Target: a defect formation energy of 3.2 eV, within 0.5 eV, among 16 point defects in crystals that contain niobium. Candidates are calculated one at a time with PBEsol in VASP. The table below lists the outward shift of the neighbours of every candidate, taken from earlier calculations.

| candidate | crystal structure | defect | mean outward shift of neighbours (Å) |
|---|---|---|---|
| NbSiC2 | P3m1 | Si vacancy (site 2 of 2), cell of 31 atoms | 0.30 |
| TaNbC2 | Pmm2 | Nb-on-Ta antisite, cell of 32 atoms | 0.01 |
| LiNbF6 | R-3 | Li vacancy, cell of 31 atoms | 0.04 |
| TaNb2CN2 | P-6m2 | Nb vacancy, +1.5% biaxial strain in the (0001) plane, cell of 23 atoms | 0.13 |
| TaNb3N4 | Pmm2 | Nb vacancy (site 3 of 3), cell of 31 atoms | 0.07 |
| TaNbN2 | P-3m1 | Ta vacancy, cell of 35 atoms | 0.08 |
| NbIr2WO8 | Cmmm | W-on-Ir antisite, cell of 24 atoms | -0.05 |
| Ti2TaNbAl12 | Pmmm | Ta-on-Al antisite (site 1 of 6), cell of 32 atoms | 0.02 |
| YNbB4 | Pmmm | Nb vacancy, cell of 23 atoms | 0.04 |
| Lu2TaNbO8 | P2 | Lu vacancy (site 2 of 2), cell of 23 atoms | 0.17 |
| Hf3NbO8 | Pmm2 | Hf vacancy (site 1 of 2), cell of 23 atoms | 0.16 |
| NbIn3N4 | Pm-3m | Nb-on-In antisite, cell of 32 atoms | -0.08 |
| KNbO3 | R3m | O vacancy, cell of 34 atoms | 0.23 |
| TiNbH4 | R-3m | Ti vacancy, cell of 23 atoms | -0.03 |
| LiNbO3 | R3c | Li vacancy, cell of 39 atoms | 0.11 |
| Ba2ZrNbO6 | P4/mmm | Ba vacancy, cell of 29 atoms | 0.08 |

Earlier results for point defects in crystals that contain niobium show that those with a larger outward shift of the neighbours mostly have a higher defect formation energy. This guides the choice of candidates. Starting with the Hf vacancy in Hf3NbO8, the calculation gives 10.0 eV. Above target. The Nb-on-Ta antisite in TaNbC2, whose outward shift of the neighbours is smaller at 0.01 Å, gives 0.1 eV. By a linear estimate from the last two results, the target lies at about 0.06 Å in outward shift of the neighbours. Next is the Nb vacancy in TaNb3N4 (0.07 Å): 2.2 eV. A straight line through the last two results puts the target at an outward shift of the neighbours of about 0.10 Å. Nearest among those left: the Li vacancy in LiNbO3 (0.11 Å), giving 5.2 eV. A candidate with a smaller outward shift of the neighbours should bring the value down. The next one is the Ta vacancy in TaNbN2, whose outward shift of the neighbours is 0.08 Å, and it gives 3.0 eV. This crystal satisfies the search for 3.2 eV. Total: five runs.